A search by ionisation energy among films that contain titanium

This search goes through 15 films that contain titanium to find an ionisation energy of 5.986 eV, within 0.100 eV. We calculate the ionisation energy with PBEsol in VASP for one crystal at a time.

For each candidate, the mean nearest-neighbour distance is already known from earlier calculations:

| candidate | crystal structure | film | mean nearest-neighbour distance (Å) |
|---|---|---|---|
| Ti2GeO6(001) | C2 | 11.9 Å | 1.737 |
| TiGeO4(100) | Pmn2_1 | 8.7 Å | 1.803 |
| TiSbO3(11-20) | R3m | 5.6 Å | 1.922 |
| HfTiO4(001) | P2/c | 10.1 Å | 1.940 |
| HfTiC2(10-10) | R-3m | 3.6 Å | 2.087 |
| HfTiRuN3(010) | Imm2 | 8.3 Å | 2.034 |
| TiAg4S4(100) | I-42m | 5.9 Å | 2.343 |
| BaTiAg2Se4(001) | I222 | 12.6 Å | 2.550 |
| Ti3Se2O4(001) | – | 7 Å, Se at the surface | 2.036 |
| TiSnO4(100) | I-4m2 | 3.8 Å | 1.901 |
| Hf2TiO6(010) | – | 8 Å, Ti at the surface | 1.942 |
| TiMoN2O2(001) | C2/m | 18.9 Å | 1.843 |
| MgTi2O5(001) | Cmcm | 15.0 Å | 1.857 |
| Ti2C(001) | Fd-3m | 4.3 Å | 2.077 |
| TiCoBi(110) | half-Heusler | 10.5 Å | 2.463 |

Earlier results for films that contain titanium guide the search. In these crystals, the ionisation energy is mostly lower when the mean nearest-neighbour distance is larger.

We begin with MgTi2O5(001) and obtain 6.125 eV.

The result lies above the target. We therefore turn to TiSnO4(100), whose mean nearest-neighbour distance of 1.901 Å is larger, and obtain 7.767 eV.

Here the rule of thumb fails: TiSnO4(100) moves away from the target, which shows that the mean nearest-neighbour distance is only part of the picture. Since the value is too high, we choose TiAg4S4(100), with a larger mean nearest-neighbour distance of 2.343 Å. The calculation gives 5.862 eV.

A smaller mean nearest-neighbour distance should raise the value, so we try Ti2C(001) (2.077 Å) and find 3.852 eV.

With Ti2C(001), the result departs from the target despite the rule of thumb, so the mean nearest-neighbour distance alone does not settle it. A smaller mean nearest-neighbour distance should raise the value, so we try HfTiO4(001) (1.940 Å) and find 6.052 eV.

That matches the target of 5.986 eV, and the search stops after five runs.